Task: determine the pressure for which the lattice parameter a of ZrWO2 (P-6) equals 4.9346 Å to within 0.0030 Å, using PBE calculations in VASP. The available settings are 0, 2, 4 and 8 GPa. Runs cannot be performed anywhere else.

A first calculation at 0 GPa yields 4.9501 Å. So far the result is too high, and pressure usually shortens the lattice parameters. This points to 4 GPa, where we obtain 4.9177 Å. Linearly, the target would lie at about 1.9 GPa. The closest setting available is 2 GPa. It gives 4.9334 Å. This is within the tolerance of the target, so the search ends here.